Goal: find the strain along [001] under uniaxial stress at which the volume per atom of Ta2Ni (antifluorite) reaches 16.992 Å³, within 0.007 Å³. Calculated with PBEsol in GPAW. The available settings are -1.6, -0.8, 0, +0.8 and +1.6 %. Nothing in between can be run.

First calculation at +0.8 % gives 17.027 Å³. -0.8 % is next, because stretching a crystal usually gives it more volume and the value so far is too high. It gives 16.954 Å³.

By a straight line through the last two points, the target lies at about +0.03 %. The run at 0 %, the closest setting available, gives 16.990 Å³. The result is within the tolerance. The search is finished after three runs.